# Finding the pressure that gives HfVWC3 (P-3m1) a wanted volume per atom

At which pressure does the volume per atom of HfVWC3 (P-3m1) reach 10.40 Å³, within 0.02 Å³? This is answered with MACE-MPA-0 calculations in MACE. The available settings are 0, 5, 10 and 15 GPa. Runs at other values are not possible.

The first run, at 0 GPa, gives 10.56 Å³. The value so far is too high. Since pressure lowers the volume per atom, the next setting should lie on the side that corrects this, so the next run uses 5 GPa. It gives 10.40 Å³. This is within the tolerance, so the search stops here.